Search over biaxial strain in the (0001) plane for the mean nearest-neighbour distance of Co2NiSi6 (P-3m1)

The biaxial strain in the (0001) plane at which Co2NiSi6 (P-3m1) has a mean nearest-neighbour distance of 2.287 Å (tolerance 0.001 Å) is determined from a series of PBE calculations with VASP 6.6.1. Calculations are available only at -3.6, -2.4, -1.2 and 0 %.

The first run, at 0 %, gives 2.303 Å.

The result is too high. The next setting, −1.2 %, was taken on the side indicated by the fact that stretching a crystal usually moves its atoms apart. It gave 2.298 Å.

By a linear estimate from the two latest runs, the target lies at about −3.8 %. The run is made at −3.6 %, the nearest possible setting, and gives 2.287 Å.

This is within the tolerance of the target, and the search ends.